Calculations with SevenNet-0 in SevenNet were used to establish at which pressure the lattice parameter a of CaLaTi2O6 (Fm-3m) comes to 7.806 Å, with a tolerance of 0.004 Å. Of all conceivable settings, runs are possible only at 0, 1.5, 3, 4.5 and 6 GPa.

The search was started at 4.5 GPa, where a value of 7.788 Å was obtained. As the result is too low and pressure usually shortens the lattice parameters, the search was moved accordingly. With 1.5 GPa, 7.830 Å was obtained.

A linear estimate from the last two results places the target near 3.2 GPa. The closest available setting is 3 GPa, which gave 7.809 Å. This is within the tolerance of the target, and the search was ended after three runs.